Searching crystals of three elements for a given effective electron mass

One candidate at a time, PBE calculations in PySCF give the effective electron mass of 14 crystals of three elements until one reaches 0.59 mₑ, within 0.03 mₑ. The crystal structures were relaxed beforehand with PBEsol.

Candidates and their minimum direct gap, from earlier calculations:

| candidate | structure | minimum direct gap (eV) |
|---|---|---|
| Ca3PF3 | Pm-3m | 2.275 |
| CsAlO2 | Fd-3m | 4.508 |
| ScB3N4 | P-43m | 3.576 |
| Al2SbAs | Pmn2_1 | 0.976 |
| RbBr2F | P4/mmm | 1.532 |
| Ca3AsN | Pm-3m | 0.632 |
| ZrGeO4 | P4/nbm | 3.585 |
| Cd5Se4S | R3m | 0.622 |
| ZrSnO3 | P4mm | 2.083 |
| HfPtSi | half-Heusler | 2.261 |
| AlB3N4 | P-43m | 3.631 |
| Cs2HgTe2 | Pbam | 1.861 |
| InB3N4 | P-43m | 3.472 |
| Tl3Br2Cl | P-6m2 | 1.841 |

Earlier results for crystals of three elements show that a larger minimum direct gap mostly goes with a larger effective electron mass. This guides the choice.

The first candidate is InB3N4. Its effective electron mass comes out as 0.87 mₑ.

To bring the value down, the next candidate has a smaller minimum direct gap: Ca3PF3 (2.275 eV). It returns 0.60 mₑ.

Done in two runs: this crystal is the one that was looked for.